Question: which of 12 crystals of four elements has a density of 5.985 g/cm³, within 0.100 g/cm³? The density is calculated for one candidate at a time with rev-vdW-DF2 in Quantum ESPRESSO.

Already available for all candidates is the mean atomic mass, shown below.

| candidate | structure | mean atomic mass (u) |
|---|---|---|
| Sn3Bi6Te11Se | Cm | 147.3 |
| CuPbTeS | R3m | 107.6 |
| Ge3Sn2Pb4C3 | P3m1 | 110.0 |
| Ge3PbTe3S | Pm | 105.0 |
| CdSnPbTe4 | R3m | 135.5 |
| TiWSeS3 | P3m1 | 67.8 |
| Si4Ge3Sn2C3 | P3m1 | 50.3 |
| NbIn3P2Cl2 | Fmm2 | 71.3 |
| HfTiTe2Se2 | Pm | 106.6 |
| AlSb2PTe5 | P-3m1 | 104.4 |
| Sc2GeSb2Se7 | P-3m1 | 79.9 |
| SnPbAsP | R3m | 108.0 |

As earlier results for crystals of four elements show, a higher mean atomic mass usually means a higher density. Candidates are chosen with this in mind.

Starting with CdSnPbTe4 gives a density of 7.185 g/cm³. Next, Ge3PbTe3S, picked for its lower mean atomic mass of 105.0 u because the last value was too high. It returns 6.276 g/cm³. From the last two results, a linear estimate calls for a mean atomic mass of roughly 95.2 u. Next is AlSb2PTe5, with 104.4 u, returning 6.025 g/cm³. That matches the target of 5.985 g/cm³, and the search ends after three runs.